Problem: find the pressure for which the mean nearest-neighbour distance of FeW (Cmmm) is 2.5631 Å, within 0.0030 Å. Method: calculations with PBE, carried out in SIESTA. Calculations can only be carried out at the following settings: 0, 5, 10 and 15 GPa.

The search begins with a run at 10 GPa, which gives 2.5830 Å. It is known that pressure usually brings the atoms closer together. Since the value so far is too high, this points the search toward 15 GPa, and that setting gives 2.5642 Å. Since this value lies within the tolerance, no further run is needed.